At which share of Sr replaced by Mg does the mean nearest-neighbour distance of Sr (hcp) reach 4.1048 Å, within 0.0500 Å? I answer this with r2SCAN calculations in VASP 6.6.1. The available settings are 0, 12.5, 50 and 75 %, and I have no runs between them.

At 0 %, the first result is 4.2866 Å. At the extreme setting used first, the computed value is too high. The remaining settings lie on a single side, and 50 % is taken next. It gives 3.6313 Å.

A linear estimate gives about 14 %. The nearest setting to that is 12.5 %, where the result is 4.1232 Å. With this, the search is done. The result is within the tolerance, and it took three runs.